The target is a density of 2.92 g/cm³ ± 0.10 g/cm³. Among 11 crystals that contain beryllium, candidates are calculated one by one using SevenNet-l3i5 (SevenNet). The mean atomic mass of each candidate is known beforehand and listed below.

```
candidate     structure  mean atomic mass (u)
Zn3BeSeS3           R3m                  47.5
BeCu3O4            P3m1                  33.0
BeTe           wurtzite                  68.3
BeCdTeSe           Amm2                  82.0
BeCd2Se2S         I-4m2                  70.6
RbBe2BO3F2          R32                  22.3
Be2Cd3Te5           R3m                  99.3
Y2BeAs2Te         P-6m2                  77.4
Be2Cu       cubic Laves                  27.2
Zn3BeTeS3           R3m                  53.6
MgBe3O4            P3m1                  14.4
```

The selection is guided by earlier results for crystals that contain beryllium: in these, mean atomic mass and density mostly increase together.

For Be2Cd3Te5, the first candidate, the calculated density is 5.33 g/cm³. Since the result is too high, the next candidate has a lower mean atomic mass. BeCu3O4, with 33.0 u, gives 5.33 g/cm³. This is above the target, so the next candidate has a lower mean atomic mass: MgBe3O4, with a mean atomic mass of 14.4 u. It gives 2.91 g/cm³. This crystal is therefore identified as the one sought, and no further candidates are examined.